# Looking through crystals with the cubic perovskite structure that contain oxygen for a crystal with a given Young's modulus

Among 9 crystals with the cubic perovskite structure that contain oxygen, we look for a Young's modulus of 185.69 GPa, give or take 4.00 GPa. The candidates are calculated one after another using PBEsol in ABINIT. Earlier calculations give the formation energy of each candidate, listed below.

```
candidate  formation energy (eV/atom)
YAlO3                          −3.313
PbZrO3                         −2.482
ZrSnO3                         −2.376
ZrGeO3                         −2.085
SrTiO3                         −3.272
PbTiO3                         −2.376
SrZrO3                         −3.327
HfPbO3                         −2.577
BaSnO3                         −2.264
```

Earlier results give us a hint for crystals with the cubic perovskite structure that contain oxygen. Those whose formation energy is higher mostly have a Young's modulus that is lower, so we pick candidates with that in mind.

Our first calculation is for SrTiO3, and it gives a Young's modulus of 293.37 GPa. Since the result is above the target, we pick a crystal with a higher formation energy, namely BaSnO3 (−2.264 eV/atom). It gives 238.56 GPa. Too high. We move to ZrGeO3, whose formation energy is higher at −2.085 eV/atom, and get 183.16 GPa. That is a hit: ZrGeO3 gives 183.16 GPa, close enough to 185.69 GPa, found after three runs.